# Finding a prescribed minimum direct gap within crystals that contain tin

We look among 10 crystals that contain tin for one with a minimum direct gap of 1.195 eV, within 0.090 eV. The candidates are calculated one after the other with PBEsol, using FLEUR MaX-R8.1. The geometries were not relaxed with the method used here but beforehand with LDA. The mean atomic mass of each candidate is known already. The values are these:

```
candidate    structure  mean atomic mass (u)
ZrGe2SnO6       P4/mmm                    45
Si3Ge4Sn         P-43m                    62
Ba2TiSnO6       P4/mmm                    54
GeSnO3            Amm2                    48
SnSiO4          I4_1md                    35
SnClF         P6_3/mmc                    58
SnO2            rutile                    50
GeSnTe2             Cm                   112
SnC        zinc blende                    65
HfSnO4            Cmmm                    60
```

Since earlier results for crystals that contain tin show the minimum direct gap mostly to be smaller when the mean atomic mass is higher, the candidates are chosen with this in mind.

For the first candidate, Si3Ge4Sn, the minimum direct gap comes out at 0.252 eV.

Since the value falls short of the target, the next candidate should have a lower mean atomic mass. This is ZrGe2SnO6, at 45 u, which yields 1.661 eV.

Assuming a straight line through the last two results gives an estimated mean atomic mass of 51 u. Of the candidates still open, SnO2, with 50 u, is closest. It gives 1.134 eV.

This is the crystal that was sought, so the search stops after three runs.